Which of 14 crystals that contain zinc has a band gap of 2.787 eV, within 0.100 eV? To answer this, PBEsol+D3 calculations are run in GPAW 26.7.0 on one candidate after another. The crystal structures used here had been relaxed beforehand with r2SCAN.

The mean atomic mass of every candidate is already known and is listed in the following table.

\begin{tabular}{lr}
\hline
candidate & mean atomic mass (u) \\
\hline
ZnCd2Hg3Te3S3 (Cm) & 114.2 \\
ZnCd2Hg3Te6 (P3m1) & 138.1 \\
MgZnTe2 (R3m) & 86.2 \\
ZnSiO3 (R3c) & 28.3 \\
ZnCdSeS (P3m1) & 72.2 \\
MgZnCdTeSe2 (Cmc2\_1) & 81.3 \\
MgZnSe2 (R3m) & 61.9 \\
ZnCu2O3 (P-3m1) & 40.1 \\
ZnBeS2 (R3m) & 34.6 \\
Zn3BeS4 (P3m1) & 41.7 \\
ZnGeO3 (R3c) & 37.2 \\
MgZnS2 (R3m) & 38.5 \\
ZnCd2O3 (Cmc2\_1) & 56.4 \\
ZnSnO3 (R32) & 46.4 \\
\hline
\end{tabular}

The choice was guided by a trend seen in earlier results for crystals that contain zinc, namely that a higher mean atomic mass mostly comes with a smaller band gap.

For ZnCdSeS, the first candidate, the band gap is 0.672 eV. The value falls short of the target, and the search therefore moves to a lower mean atomic mass. For ZnSiO3, with a mean atomic mass of 28.3 u, the result is 3.722 eV. A linear estimate from the two most recent results places the target near a mean atomic mass of 41.8 u. Among the crystals left, Zn3BeS4, with 41.7 u, is closest and yields 2.487 eV. A straight line through the last two results puts the target at a mean atomic mass of about 38.4 u. Of the remaining candidates, MgZnS2 comes nearest, with 38.5 u, and it gives 2.328 eV. For MgZnS2, the value moved away from the target rather than towards it. The mean atomic mass therefore does not determine the outcome on its own, and the search goes on. With the result too low, ZnBeS2 is chosen next for its lower mean atomic mass of 34.6 u. It gives 2.738 eV. With this result the search is complete: this crystal is the one that was looked for, and it took five runs to find it.